Using VASP 6.6.1 with HSE06+D3(BJ), we screen 11 crystals that contain magnesium one by one for a minimum direct gap of 2.994 eV within 0.100 eV. The calculations use structures previously relaxed with PBE. The mean atomic mass, already known, is listed for each candidate:

```
candidate            mean atomic mass (u)
Mg2CdAsCl3 (P4/mmm)                    49
MgZn3O4 (Cm)                           36
Mg3ZnHg2S6 (P3m1)                      61
MgZn2N2 (P-3m1)                        37
MgSe (rock salt)                       52
Mg3ZnHg2Se6 (P3m1)                     84
MgO (rock salt)                        20
MgCuF3 (P2/m)                          29
CaMgH4 (P2_1/m)                        11
BaMg2Sb2 (P-3m1)                       86
Mg6Se5S (P3m1)                         48
```

Among crystals that contain magnesium, a higher mean atomic mass has mostly gone with a smaller minimum direct gap in earlier results, and this guides the search. The calculation begins with MgZn2N2 and yields 1.289 eV. The value is too low. CaMgH4, with a lower mean atomic mass (11 u), gives 4.196 eV. The linear estimate is a mean atomic mass of about 22 u. MgO, whose mean atomic mass is 20 u, comes nearest and gives 6.152 eV. The result of MgO moved away from the target, against the rule of thumb, so the mean atomic mass is not all that counts. The search continues. To lower the result, the next candidate has a higher mean atomic mass: MgZn3O4 at 36 u, yielding 2.941 eV. This crystal meets the target of 2.994 eV, ending the search after four runs.